### Setting the pressure to match a wanted density for NbMoSeS3 (P3m1)

The question here is at which pressure the density of NbMoSeS3 (P3m1) reaches 5.276 g/cm³, within 0.020 g/cm³. We answer it with optB88-vdW calculations in CP2K. The settings available for a run are 0, 1.5, 3 and 6 GPa, and nothing in between.

Running at 3 GPa first, we obtain 5.392 g/cm³.

The result so far is too high. Since pressure raises the density, the next run moves to 0 GPa, which gives 5.119 g/cm³.

The last two results, joined by a straight line, point to about 1.7 GPa. Running at the nearest available setting, 1.5 GPa, gives 5.269 g/cm³.

The result falls within the tolerance, which completes the search.